**A search among films with (110) faces for a prescribed surface energy**

The aim is to identify, from 10 films with (110) faces, a crystal whose surface energy equals 1.229 J/m² with a tolerance of 0.040 J/m². Candidates are calculated one after another with r2SCAN in VASP 6.6.1. The table below gives the mean nearest-neighbour distance of each candidate, taken from previous calculations.

```json
[
  {"candidate": "TaTe4(110)", "crystal structure": "P4/mcc", "film": "9.2 Å", "mean nearest-neighbour distance (Å)": 2.840},
  {"candidate": "TiO2(110)", "crystal structure": "P4_2/mnm", "film": "9.7 Å", "mean nearest-neighbour distance (Å)": 1.889},
  {"candidate": "PaYO4(110)", "crystal structure": "I4_1/amd", "film": "3.8 Å", "mean nearest-neighbour distance (Å)": 2.151},
  {"candidate": "HgS(110)", "crystal structure": "zinc blende", "film": "22.9 Å", "mean nearest-neighbour distance (Å)": 2.528},
  {"candidate": "AgBr(110)", "crystal structure": "rock salt", "film": "14.0 Å", "mean nearest-neighbour distance (Å)": 2.823},
  {"candidate": "ZrTiNbN3(110)", "crystal structure": "I4mm", "film": "4.4 Å", "mean nearest-neighbour distance (Å)": 2.114},
  {"candidate": "LiF(110)", "crystal structure": "rock salt", "film": "7.2 Å", "mean nearest-neighbour distance (Å)": 1.915},
  {"candidate": "Li2InNi(110)", "crystal structure": "F-43m", "film": "6.5 Å", "mean nearest-neighbour distance (Å)": 2.561},
  {"candidate": "Al3Cu2Ag(110)", "crystal structure": "P2/m", "film": "4.8 Å", "mean nearest-neighbour distance (Å)": 2.405},
  {"candidate": "ZnTe(110)", "crystal structure": "zinc blende", "film": "4.3 Å", "mean nearest-neighbour distance (Å)": 2.568}
]
```

Previous results for films with (110) faces reveal an inverse correlation: those with a larger mean nearest-neighbour distance mostly exhibit a lower surface energy. This informs the order of evaluation.

ZrTiNbN3(110) is calculated first and gives 1.390 J/m². As this exceeds the target, a crystal with a larger mean nearest-neighbour distance is chosen next: PaYO4(110), with 2.151 Å, which gives 1.209 J/m². This crystal therefore meets the criterion of 1.229 J/m², and the search concludes after two runs.